**Search for a given minimum optical phonon frequency in crystals of space group P4_2/mnm**

The search covers 11 crystals of space group P4_2/mnm for a minimum optical phonon frequency of 23.8 cm⁻¹, within 4.0 cm⁻¹. Each candidate is run separately with r2SCAN in VASP. The table lists the mean nearest-neighbour distance of each candidate, as known from earlier calculations.

| candidate | mean nearest-neighbour distance (Å) |
|---|---|
| AlSb | 2.66 |
| GaN | 1.92 |
| AlAs | 2.44 |
| SnO2 | 2.06 |
| AlN | 1.86 |
| GaP | 2.34 |
| BeO | 1.61 |
| Ge | 2.46 |
| MgO | 1.95 |
| HfO2 | 2.08 |
| AlP | 2.35 |

Among crystals of space group P4_2/mnm, those whose mean nearest-neighbour distance is larger have mostly shown a lower minimum optical phonon frequency in earlier results. The search uses this as a guide.

The first candidate, MgO, gives 127.7 cm⁻¹. This is too high. The next candidate should have a larger mean nearest-neighbour distance. AlAs, at 2.44 Å, gives 22.7 cm⁻¹. That matches the target of 23.8 cm⁻¹, so this is the crystal sought, found after two runs.